# Target mean nearest-neighbour distance of LiPtRhBi (F-43m) and the pressure that yields it

This section determines the pressure that gives LiPtRhBi (F-43m) a mean nearest-neighbour distance of 2.75 Å, within 0.01 Å, from PBEsol calculations in GPAW. The available settings are limited to 0, 3, 6 and 9 GPa.

The search begins at 0 GPa, which gives 2.77 Å.

The current value is too high. Since pressure usually brings the atoms closer together, the next run uses 3 GPa and gives 2.75 Å. This satisfies the tolerance, and the search concludes.